Using PBEsol in VASP, I searched for the biaxial strain in the (100) plane at which Y2PCl3 (P4/mmm) has a mean nearest-neighbour distance of 2.64 Å, within 0.01 Å. The answer has to come from runs at -1.5, -0.75, 0, +0.75 and +1.5 %, as I cannot run at any other setting.

A first calculation at 0 % gives 2.66 Å.

The current value is too high. From physics, stretching a crystal usually moves its atoms apart. The next setting is therefore -0.75 %, and there the value is 2.64 Å.

That result lies close enough to the target of 2.64 Å, and the search stops after two runs.